Target: a mean nearest-neighbour distance of 2.2615 Å for ZrHfN2 (Pmmn), within 0.0007 Å. Setting varied: strain along [010] under uniaxial stress. Method: PBE in VASP 6.6.1. For this question, the choice is limited to -2.25, -1.5, -0.75 and 0 %, since those are the only settings at which runs are possible.

A first calculation at 0 % returns 2.2706 Å.

At this point the result is too high. It is known that stretching a crystal usually moves its atoms apart. Following that, the next run uses -1.5 %, and the value there is 2.2617 Å.

That result is close enough to the target, and the search ends.